Using PBEsol in GPAW, we searched for the pressure at which the volume per atom of Zn2Al3InO8 (R-3m) equalled 9.88 Å³ within 0.03 Å³. Only 0, 4, 8 and 12 GPa were open to calculation, so the answer had to be chosen from among these values.

We began at 0 GPa and obtained 10.30 Å³. The result so far was too high. Since pressure lowers the volume per atom, the next run used 4 GPa, which gave 10.09 Å³. According to a straight line through the two latest points, the target lay near 8.0 GPa. A run at 8 GPa, as close to this as possible, gave 9.89 Å³. The value was within the tolerance of the target, which ended the search.